Cd7Se2S5 (I-4m2): finding the shear strain between [001] and [110] that gives the wanted mean nearest-neighbour distance

We want the mean nearest-neighbour distance of Cd7Se2S5 (I-4m2) to be 2.5312 Å, give or take 0.0007 Å. The setting we change is the shear strain between [001] and [110]. Each run is a Stillinger-Weber calculation in LAMMPS 22 Jul 2025. Pick from 0, +1.12, +2.25 and +3.38 %. Those are the only settings we can run.

The first run, at 0 %, gives 2.5447 Å. The first run sat at one end of the settings, and the value was too high. There is nowhere to go but the other way. So the next run uses +2.25 %, which gives 2.5357 Å.

A straight line through the last two points meets the target at roughly +3.4 %. So we try +3.38 % next. The result is 2.5309 Å. That falls within the tolerance. We are done after three runs.